Using PBE in VASP 6.6.1, we look for the pressure at which Al (fcc) reaches a heat capacity at 300 K of 22.7 J/(K·mol of atoms), allowing 0.1 J/(K·mol of atoms) either way. Only a fixed set of settings is available for runs, namely 0, 2.5, 5 and 10 GPa.

Our first run is at 0 GPa, with a result of 24.0 J/(K·mol of atoms).

The first run already used the setting at one end of the range, and the result came out too high. That leaves only the settings on one side, so the next run uses 5 GPa, which gives 23.2 J/(K·mol of atoms).

Drawing a straight line through the last two results puts the target near 8.1 GPa. We run the closest setting, 10 GPa, and get 22.6 J/(K·mol of atoms).

The target of 22.7 J/(K·mol of atoms) is met within the tolerance, and the search ends here.

The table below collects every run from this page, in the order they were made.

```
pressure (GPa)  isobaric heat capacity at 300 K (J/(K·mol of atoms))
0                                                               24.0
5                                                               23.2
10                                                              22.6
```